At which pressure does the volume per atom of AlB3N4 (Imm2) come to 9.761 Å³, within 0.040 Å³? Calculations with r2SCAN+D3(BJ) in VASP answer this. Calculations can be run only at the following settings: 0, 1, 2 and 4 GPa.

We start at 0 GPa, which gives 10.301 Å³. The value so far is too high. Since pressure lowers the volume per atom, the next run moves to 1 GPa, which gives 10.008 Å³. A straight line through the last two runs reaches the target at about 1.8 GPa. The nearest available setting is 2 GPa, which gives 9.780 Å³. That is within the accepted range of the target, so the search finishes here.